Here is our question. At which biaxial strain in the (010) plane does the strain normal to the plane of Fe2Ni3Pd2Ru (Pmm2) reach 1.26 %, within 0.10 %? We answer it with PET-OMat-S calculations in UPET 0.3.1. Keep in mind that only a few settings are available. They are -1.5, -0.75, +0.75 and +1.5 %.

Let us start with +0.75 %. The result is -0.72 %.

The current value is too low. Here the physics helps, since a crystal that is stretched in a plane usually gets thinner across it. The next setting is therefore -1.5 %. It gives 1.23 %.

The result is close enough to the target of 1.26 %. We can stop the search now.